Which of 9 crystals of space group F-43m that contain tin has a degree of spin polarisation near the Fermi level of 23 %, within 2 %? The degree of spin polarisation near the Fermi level is calculated with PBE in GPAW 26.7.0, one candidate at a time. Known values of volume per atom from earlier calculations:

```
candidate  volume per atom (Å³)
MnNiRhSn                 14.881
CoNi2Sn                  13.081
MnGaNiSn                 16.200
MnCoNiSn                 13.752
MnAlCoSn                 15.199
MnAlPtSn                 17.410
CoCuAgSn                 15.500
MnInNiSn                 18.261
MnAlNiSn                 15.662
```

The choice is guided by earlier results for crystals of space group F-43m that contain tin: where the volume per atom is larger, values of degree of spin polarisation near the Fermi level are mostly lower.

Calculated first, CoNi2Sn gives 60 %. The value is too high, so MnGaNiSn is tried next for its larger volume per atom of 16.200 Å³. It gives 14 %. Linear estimate from the last two results: a volume per atom of about 15.590 Å³. Next is MnAlNiSn, nearest at 15.662 Å³, giving 58 %. Of all three runs, the one closest to the goal was that of MnGaNiSn, at 14 %. By the results so far and the guiding rule, the crystal sought should have a volume per atom between 15.662 Å³ and 16.200 Å³, yet no candidate still untried lies there, and the search ends.